**Search among crystals that contain fluorine for a target band gap**

I looked for a crystal among 15 crystals that contain fluorine with a band gap of 1.32 eV, within 0.30 eV, calculating the band gap for one candidate at a time with HSE03 in the unnamed plane-wave code. Prior to these calculations, the crystal structures were relaxed with PBEsol.

The mean atomic mass of each candidate is already known and is listed in the following table.

```
candidate            mean atomic mass (u)
YSc2F9 (Cmmm)                        29.2
YInF6 (P4/mmm)                       39.7
Ba2SrPbI2Cl2F4 (Pm)                  80.8
LuSc2F9 (Cmmm)                       36.3
VAsF (Cmmm)                          48.3
VCuBr2F (P2/m)                       58.7
CsCrF4 (P-62m)                       43.5
SrCa2F6 (P-3m1)                      31.3
BaPbIClF2 (Pm)                       90.8
Sc2BiF9 (Cmmm)                       39.2
LaSc2F9 (Cmmm)                       33.3
BaSrIClF2 (Pm)                       70.9
Ca2PbF6 (P-3m1)                      44.6
Sc2InF9 (Cmmm)                       31.3
Cu6I3Br2F (P31m)                     78.4
```

For crystals that contain fluorine, earlier calculations show that the band gap mostly falls as the mean atomic mass rises: a higher mean atomic mass usually comes with a smaller band gap. This guided my choice. Starting with Sc2InF9, I obtain 7.79 eV. The value is above the target. Moving to a higher mean atomic mass, I calculated Cu6I3Br2F, whose mean atomic mass is 78.4 u, and found 1.37 eV. With this result, the crystal meets the target value 1.32 eV, and no further candidates were needed.